## Solution: choosing the biaxial strain in the (001) plane that gives HfSiO4 (Cmmm) its wanted band gap

Sought is the biaxial strain in the (001) plane that brings the band gap of HfSiO4 (Cmmm) to 1.976 eV, to within 0.010 eV, as calculated with PBE in Quantum ESPRESSO. At settings other than -1.2, 0, +1.2 and +2.4 %, no runs are possible.

Run one is made at +2.4 % and gives 1.768 eV.
Result of the first run: too low, at an extreme setting. That leaves the settings on one side only. Next: +1.2 %, which gives 1.822 eV.
The straight line through the last two points meets the target near -2.2 %. Next, then, is -1.2 %, with 1.982 eV.
That result is close enough to the target of 1.976 eV, and the search stops after three runs.